The goal is to find the biaxial strain in the (0001) plane at which the mean nearest-neighbour distance for Zr3CN (R3c) comes to 2.297 Å, within 0.002 Å. I ran PET-OMat-S calculations in UPET 0.3.1 at several settings. We can only run at 0, +1.2, +2.4 and +3.6 %, which means the closest match among those is the best we can report.

The first run, at 0 %, gives 2.276 Å. The current value is too low, and stretching a crystal usually moves its atoms apart. That makes +1.2 % the sensible next step. It gave 2.286 Å.

The linear estimate from the last two runs is about +2.5 %. I used the nearest available setting, +2.4 %, and got 2.297 Å. Good enough, as it's inside the tolerance, and the search ends there.